At which pressure does the band gap of In5Cl9 (R-3c) reach 1.976 eV, within 0.030 eV? We answer this with PBEsol calculations in VASP. We can run calculations at 0, 1.5, 3 and 6 GPa, and at no other settings.

At 3 GPa, the starting point, the result is 2.276 eV. The value is above the target. One run alone cannot tell us the direction, so we try 0 GPa next and obtain 2.608 eV. A linear estimate from the last two results puts the target near 5.7 GPa. We therefore run at 6 GPa, the closest available setting, and obtain 1.973 eV. This meets the tolerance, and the search ends here, having taken three runs in total.